Target: density of SnPb4Se5 (R-3m) equal to 8.01 g/cm³, tolerance 0.01 g/cm³. Variable: biaxial strain in the (0001) plane. Method: PET-OMAD-S. Program: UPET 0.3.1. Runs are available only at the following settings: -1, -0.5, 0, +0.5 and +1 %.

Starting at +1 %, the result is 7.91 g/cm³.

As stretching a crystal usually lowers its density, a value that is too low indicates on which side to continue. The next run uses +0.5 % and yields 7.93 g/cm³.

Assuming a linear dependence between the last two runs gives -1.50 %. The closest setting available, -1 %, yields 8.01 g/cm³.

The tolerance is met. No further runs are made.